### The search for a given volume per atom among crystals that contain selenium

The question considered here is which of 14 crystals that contain selenium reaches a volume per atom of 27.4 Å³ to within 0.5 Å³. Calculations in the unnamed plane-wave code with r2SCAN+D3(BJ)-ATM address it, candidate by candidate. For all candidates, the mean atomic mass is known in advance and is given below.

```
candidate,structure,mean atomic mass (u)
GaBiTeSe2,R3m,112.8
TiSnSe2S2,Pm,64.8
InSe,P-6m2,96.9
Ga2SeS,Cm,62.6
RuSe2,CdI2 type,86.3
Zn3SeS2,Cm,56.5
RuPSe,P2_1/c,70.3
Ga2Cu2Se3S,C2,66.9
WMoSeS3,P3m1,75.8
Ga4Se3S,Cm,68.5
SnH20Se2C8Cl4,P2_1/c,15.3
Bi3Te2Se,P-3m1,160.2
MgCdSe2,P-4m2,73.7
Bi4Se3O3,C2,112.1
```

In selecting candidates, use is made of the observation, based on earlier results for crystals that contain selenium, that a higher mean atomic mass is mostly associated with a larger volume per atom.

Starting with Bi4Se3O3, the calculated volume per atom is 23.8 Å³. Since the result falls short of the target, the next candidate is chosen with a higher mean atomic mass. This is GaBiTeSe2, with a mean atomic mass of 112.8 u, and its calculation yields 27.0 Å³. With this result, the crystal sought has been found, the target of 27.4 Å³ having been met after two runs.